Finding the biaxial strain in the (0001) plane at which Mo2Se3S (P3m1) reaches a target minimum direct gap

To find out at which biaxial strain in the (0001) plane the minimum direct gap of Mo2Se3S (P3m1) equals 1.42 eV to within 0.05 eV, a series of GLLB-SC calculations was run in GPAW 26.7.0. The geometries were not relaxed as part of these calculations, but had been relaxed beforehand with r2SCAN+D3(BJ). Only the settings -3, -1.5, 0, +1.5 and +3 % were available for the runs.

Starting at +1.5 %, the calculation returns 1.15 eV.

This is too low, and one run alone does not show which way to go, so a second run was made at 0 %, which gives 1.40 eV. This value is sufficiently close to the target, and so no further runs were needed.